Screening crystals of two elements for a target longitudinal speed of sound

The question is which of 9 crystals of two elements has a longitudinal speed of sound of 3.3 km/s, to within 0.2 km/s. Candidates are calculated one after the other with r2SCAN in GPAW.

The table below lists the mean nearest-neighbour distance for each candidate. These values come from earlier calculations.

```
candidate             mean nearest-neighbour distance (Å)
Si3C5 (P-43m)                                       1.744
Mg2Sn (antifluorite)                                2.926
InC (rock salt)                                     2.393
InP (rock salt)                                     2.747
CuI (zinc blende)                                   2.621
YAl2 (cubic Laves)                                  2.936
CdTe (wurtzite)                                     2.833
NbP (I4_1md)                                        2.539
NiSi2 (fluorite)                                    2.337
```

In crystals of two elements, the longitudinal speed of sound and the mean nearest-neighbour distance have mostly varied in opposite directions in earlier results. The search relies on this tendency when choosing candidates.

For the first candidate, InC, the longitudinal speed of sound is 5.4 km/s. This result is too high. A crystal with a larger mean nearest-neighbour distance is taken next. This is CuI, with a mean nearest-neighbour distance of 2.621 Å, and it gives 3.3 km/s. With this result the sought crystal is found. The search is complete.